At which biaxial strain in the (001) plane does the volume per atom of TiW (Cmmm) reach 15.52 Å³, within 0.02 Å³? To answer this I ran calculations with PBEsol in the unnamed plane-wave code. Only the settings -3, -2, -1 and 0 % can be run, and no values in between.

The starting point was 0 %, where the result was 15.64 Å³. It is known that stretching a crystal usually gives it more volume. As the value was too high, the next run used -2 %, and the result was 15.36 Å³. The last two runs, joined by a straight line, suggest about -0.9 %. At -1 %, the nearest setting available, the result was 15.51 Å³. With this result the target is met within the tolerance, after three runs.